Volume per atom of HfSeS (P-3m1) as a function of biaxial strain in the (0001) plane

This search determines the biaxial strain in the (0001) plane that gives HfSeS (P-3m1) a volume per atom of 23.65 Å³ within 0.08 Å³. Each run is a PET-MAD-S 1.6+D3(BJ) calculation in UPET. Only the following settings can be computed: -1.5, 0, +1.5 and +3 %.

The initial run is at +1.5 %. It gives 24.22 Å³.

The last result is too high. Given that stretching a crystal usually gives it more volume, the search moves to 0 %. This setting yields 23.68 Å³. With this result the target of 23.65 Å³ is met within the tolerance, after two runs in total.